## Crystals that contain manganese: selection by longitudinal speed of sound

The search covers 11 crystals that contain manganese and seeks a longitudinal speed of sound of 7.19 km/s, within 0.20 km/s. Each step is one MACE-MPA-0 calculation in MACE.

Known mean nearest-neighbour distances of the candidates, from earlier calculations:

\begin{tabular}{lrr}
\hline
candidate & structure & mean nearest-neighbour distance (Å) \\
\hline
MnFeNiPt & P4/mmm & 2.572 \\
HfMnCu2S4 & I-42m & 2.357 \\
Mn3Zn2Au & Cmmm & 2.685 \\
MnCo3Si3Pb & R3 & 2.355 \\
YMn6GeSn5 & P-6m2 & 2.738 \\
VMn3Al2B4 & Cm & 2.013 \\
Mn2FeCo3Ni6 & Pmm2 & 2.497 \\
MnFe2Co2Ni7 & P-4m2 & 2.492 \\
Mn2ReSnC & P4/mmm & 2.161 \\
Ti2MnB6 & R-3m & 1.923 \\
Mn2FeCo5 & I4/mmm & 2.469 \\
\hline
\end{tabular}

Since earlier results for crystals that contain manganese mostly pair a larger mean nearest-neighbour distance with a lower longitudinal speed of sound, the search is guided by the mean nearest-neighbour distance.

For Mn2ReSnC, the first candidate, the longitudinal speed of sound is 4.44 km/s. The result is below the target. A smaller mean nearest-neighbour distance is needed, so Ti2MnB6 (1.923 Å) comes next and gives 10.44 km/s. The last two results give a linear estimate of about 2.052 Å for the mean nearest-neighbour distance. Among the rest, VMn3Al2B4 (2.013 Å) is nearest. It gives 8.62 km/s. After three runs, the search ends without a match. The results so far and the rule that guided the search put the wanted mean nearest-neighbour distance between 2.013 Å and 2.161 Å, but no untried candidate falls in that range. The closest result was that of VMn3Al2B4, at 8.62 km/s.